### Density of TiInNi2 (Heusler) as a function of biaxial strain in the (001) plane

For TiInNi2 (Heusler), the biaxial strain in the (001) plane is sought at which the density equals 8.35 g/cm³ to within 0.01 g/cm³. The runs are done with r2SCAN in VASP. Runs are available only at -0.75, 0, +0.75 and +1.5 %.

Starting at +0.75 % gives a value of 8.27 g/cm³.
It is known that stretching a crystal usually lowers its density. The value so far being too low, 0 % was chosen next and gave 8.31 g/cm³.
A linear estimate points to roughly -0.75 %, so the next run is at the nearest setting, -0.75 %. It gives 8.35 g/cm³.
This is within the tolerance. The search ends after three runs.